**Finding the pressure that gives CuAuIBr (Pmm2) the wanted change in volume per atom**

At which pressure does the change in volume per atom of CuAuIBr (Pmm2) reach -2.75 %, within 0.30 %? I answer this question with PBEsol calculations in VASP. I can only run the calculation at the following settings: 1.5, 3, 4.5 and 6 GPa.

My first run is at 3 GPa. The result is -5.38 %. That is too low, and a single run does not tell me which way to go, so I make a second run at 4.5 GPa. It gives -7.54 %. If I draw a straight line through the last two results, it meets the target near 1.2 GPa. I run the closest available setting, 1.5 GPa, and obtain -2.92 %. The result is close enough to the target, so I end the search after three runs.

The table below lists all the runs I have just described, in the order in which I made them.

| pressure (GPa) | change in volume (%) |
|---|---|
| 3 | -5.38 |
| 4.5 | -7.54 |
| 1.5 | -2.92 |